**Finding the strain along [110] under uniaxial stress that gives BN (zinc blende) a chosen volume per atom**

The task: find the strain along [110] under uniaxial stress at which BN (zinc blende) has a volume per atom of 6.045 Å³, to within 0.010 Å³. We compute with PET-OMat-S in UPET 0.3.1. Runs are possible at -2.4, -1.2, 0, +1.2 and +2.4 %, and at no other setting.

A first run at −1.2 % returns 5.887 Å³. We know that stretching a crystal usually gives it more volume. With the current value too low, this points to 0 %, which yields 5.945 Å³.

A straight line through the last two runs reaches the target at about +2.1 %. The nearest available setting, +2.4 %, gives 6.050 Å³. With this run the target 6.045 Å³ is met within the tolerance. The search is complete after three runs.

Here are all the runs from the steps above, listed in the order in which they run.

```
strain (%)  volume per atom (Å³)
−1.2                       5.887
0                          5.945
2.4                        6.050
```